**Finding the pressure that gives TiCo2Mo2Si3 (Cmcm) a target lattice parameter c**

For TiCo2Mo2Si3 (Cmcm) we ask which pressure gives a lattice parameter c of 12.15 Å within 0.01 Å. The answer comes from a series of PBE calculations carried out in the unnamed plane-wave code. The available settings are 0, 2, 4 and 6 GPa, and no others can be used for a run.

The starting run at 2 GPa comes out at 12.11 Å.

The current value is too low, and since pressure usually shortens the lattice parameters, we choose 0 GPa for the next run. It yields 12.15 Å.

Since this lies within the tolerance, we stop here.